For CaCeCuO4 (Aem2), which biaxial strain in the (001) plane gives an in-plane stress of -1.213 GPa, within 0.200 GPa? We answer this with calculations in GPAW 26.7.0, using LDA. Only the settings -1, -0.5, +0.5 and +1 % are available for calculation.

At +0.5 %, the starting point, the result is 1.129 GPa. The current value is too high. It is known that more stretching needs more tensile stress, so the appropriate next step is -0.5 %, for which the value is -1.173 GPa. With -1.173 GPa at -0.5 %, the result is close enough to -1.213 GPa, and the search ends after two runs.